At which biaxial strain in the (100) plane does the volume per atom of Hg4PbS5 (Imm2) reach 28.125 Å³, within 0.060 Å³? You answer this with PBE calculations in Quantum ESPRESSO. For this task, you pick your runs from -2, -1, 0, +1 and +2 % and from nothing else.

You start at 0 % and obtain 28.643 Å³. So far the result is too high. We know that stretching a crystal usually gives it more volume. This tells us which side to search, and the next run uses −1 %, which gives 28.373 Å³. A straight line through the two latest points meets the target at roughly −1.9 %. At −2 %, the nearest setting, the result is 28.105 Å³. With this result the search is complete.